# Finding a crystal with a wanted Fermi velocity among crystals that contain tellurium

The task is to pick from 11 crystals that contain tellurium the one whose Fermi velocity is 4.51 ×10⁵ m/s, to within 0.30 ×10⁵ m/s. Each candidate in turn is calculated with PBEsol, using SIESTA. We already have the mean atomic mass for all candidates. The table lists it.

| candidate | mean atomic mass (u) |
|---|---|
| HgPbTeS (P4/mmm) | 142 |
| PdTe (zinc blende) | 117 |
| LiGaTe2 (R-3m) | 83 |
| AsTe (rock salt) | 101 |
| YTe (rock salt) | 108 |
| LiTiTe2 (P-3m1) | 78 |
| LiBTe2 (R3m) | 68 |
| BiTe3 (R3m) | 148 |
| AlAgTe2 (P-3m1) | 98 |
| AsTe2 (CdI2 type) | 110 |
| ZnCoTe2 (P-3m1) | 95 |

Earlier results on crystals that contain tellurium show mean atomic mass and Fermi velocity rising together in most cases. So a higher mean atomic mass points to a higher Fermi velocity.

The first candidate is PdTe. Its Fermi velocity comes out as 7.27 ×10⁵ m/s. Since the value is too high, the next candidate has a lower mean atomic mass. That is AlAgTe2, with 98 u. Its result is 5.12 ×10⁵ m/s. Assuming a straight line through the last two results, the target lies at a mean atomic mass of about 93 u. We pick ZnCoTe2, whose mean atomic mass of 95 u is closest, and get 4.41 ×10⁵ m/s. That matches the target of 4.51 ×10⁵ m/s. The search ends here.